At which biaxial strain in the (0001) plane would the in-plane stress of Nb3AlC2 (P6_3/mmc) come to 7.836 GPa, within 0.900 GPa? We answered this with PBEsol runs in the unnamed plane-wave code. The available runs covered -2, -1, +1 and +2 % and no other settings.

Starting at +1 %, we obtained 4.183 GPa. +2 % came next and gave 7.964 GPa. It was chosen because the value had been too low and more stretching needs more tensile stress.

This was within the tolerance, and the search ended after two runs. Interpolating between runs, exactly 7.836 GPa would have been reached at about +1.97 %.